The density of BN (zinc blende) depends on the biaxial strain in the (110) plane. We look for the setting that gives 3.495 g/cm³, within 0.009 g/cm³. Each run uses GFN1-xTB in tblite. Our data set gives results at -3, -2, -1 and 0 % only.

Run one uses -3 % and yields 3.683 g/cm³. Physics points the way here: stretching a crystal usually lowers its density. With the value too high, we pick -2 %. The result is 3.620 g/cm³.

The linear estimate from the last two runs is about 0.0 %. The nearest setting we can use is 0 %. The result is 3.498 g/cm³. That is close enough to 3.495 g/cm³, and we stop here after three runs.